Among 13 crystals of space group R3, we look for one with a minimum direct gap of 3.60 eV within 0.10 eV. PBE calculations in VASP handle one candidate after the other. The following table lists the formation energy for each candidate, taken from earlier calculations.

```
candidate  formation energy (eV/atom)
AgSn2SbO6                     -1.2281
Mg2WGeO6                      -2.1453
LiTa2HO6                      -2.2190
Hf3Ge3N8                      -0.6581
CsLiNb2O6                     -2.5702
Al5GaN6                       -1.2521
ScInBi2O6                     -1.8715
GaInSn2O6                     -1.4408
TiFe2PbO6                     -1.7014
Ru8Si7Ge                      -0.5788
Ga3InO6                       -1.7272
ZnHgSn2O6                     -1.2644
Cu5AuCl6                      -0.3140
```

In earlier results, crystals of space group R3 whose formation energy is higher mostly show a minimum direct gap that is smaller. The choice of candidates relies on this. The first candidate is Mg2WGeO6, with a minimum direct gap of 2.05 eV. Since the value is too low, we move to a lower formation energy and calculate CsLiNb2O6 (-2.5702 eV/atom), which yields 3.98 eV. From a straight line through the last two points, the target lies at a formation energy near -2.4865 eV/atom. The nearest remaining crystal, LiTa2HO6 at -2.2190 eV/atom, returns 3.61 eV. That matches the target of 3.60 eV within the tolerance, and the search ends after three runs.